We seek, among 15 crystals of space group I-42d, a crystal whose band gap is 1.498 eV to within 0.100 eV. Each candidate is calculated in turn using SCAN in VASP. These calculations start from structures relaxed with r2SCAN.

The table lists the known mean atomic mass of every candidate.

```
candidate  mean atomic mass (u)
InAgSe2                      95
InCuSe2                      84
NaInS2                       50
GeSnP2                       63
CuAsN2                       42
TlCuSe2                     106
InAgS2                       72
InAuS2                       94
LiInSe2                      70
ZnGeP2                       50
LiInS2                       46
MgGeP2                       40
AgGaS2                       60
CdSnAs2                      95
AlAgS2                       50
```

For crystals of space group I-42d, earlier results indicate that the band gap is mostly smaller where the mean atomic mass is higher. The choice of candidates follows this trend. Start with TlCuSe2. The result is 0.000 eV. This is too low, so a crystal with a lower mean atomic mass is tried next: InAgS2, whose mean atomic mass is 72 u. It gives 0.734 eV. The result falls short of the target. We therefore choose AgGaS2, whose mean atomic mass is lower (60 u), and obtain 1.456 eV. The result meets the target of 1.498 eV, so this is the crystal that was looked for.